Screening crystals that contain hafnium for a chosen formation energy

Among 12 crystals that contain hafnium, I searched for one with a formation energy within 0.10 eV/atom of −2.67 eV/atom, calculating the candidates one at a time with PBEsol in Quantum ESPRESSO 7.5. The table below gives the known mean atomic mass of every candidate.

| candidate | structure | mean atomic mass (u) |
|---|---|---|
| HfTiS4 | P2_1/m | 59.10 |
| Zr2HfNbO8 | P-4m2 | 48.49 |
| HfWO4 | P2_1 | 71.05 |
| CaLa2HfO6 | P2_1/c | 59.24 |
| Hf3WO8 | Pmmm | 70.61 |
| Zr2HfTiSO7 | C2 | 46.07 |
| HfTaC | R3m | 123.82 |
| HfTa2Nb2C5 | Cm | 78.63 |
| Hf3NbO8 | P-4m2 | 63.03 |
| HfAs | P6_3/mmc | 126.71 |
| HfTiS4 | I-4 | 59.10 |
| Sr4HfTiNb2O12 | I4/mmm | 47.73 |

For crystals that contain hafnium, earlier results indicate that a higher mean atomic mass mostly goes with a higher formation energy, and I chose the candidates with this in mind.

The first candidate is HfTa2Nb2C5, and its formation energy comes out as −0.75 eV/atom. Too high, so I looked for a lower mean atomic mass and took Zr2HfTiSO7 (46.07 u). The result is −3.04 eV/atom. A straight line through the last two results puts the target at a mean atomic mass of about 51.33 u. Of the remaining candidates, Zr2HfNbO8 comes closest (48.49 u), and it gives −3.25 eV/atom. The rule of thumb failed for Zr2HfNbO8, whose result moved away from the target. The mean atomic mass is not the only factor, so I went on with the search. Since the result is too low, the next candidate has a higher mean atomic mass. I chose Hf3NbO8 (63.03 u), which gives −3.30 eV/atom. The result for Hf3NbO8 moved away from the target, against the rule of thumb, so the mean atomic mass is not all that counts. I continue the search. Since the result is too low, the next candidate has a higher mean atomic mass. I chose HfWO4 (71.05 u), which gives −2.62 eV/atom. This is the crystal sought, with a value that matches −2.67 eV/atom within the tolerance.